The task was to determine at which biaxial strain in the (001) plane Sr2MnS4 (I4/mmm) has a maximum atomic spin moment of 2.858 μB to within 0.010 μB. I answered it with PBEsol runs in GPAW. My runs are restricted to a fixed set of settings, namely 0, +1.2, +2.4 and +3.6 %.

I started at +2.4 % and obtained 2.979 μB. The value is above the target. To find the direction, I tried +3.6 %, which gave 3.044 μB. A straight line through the last two runs reaches the target at about +0.2 %. The nearest available setting is 0 %, which gave 2.853 μB. The result lies within the tolerance of the target, so no further runs are needed.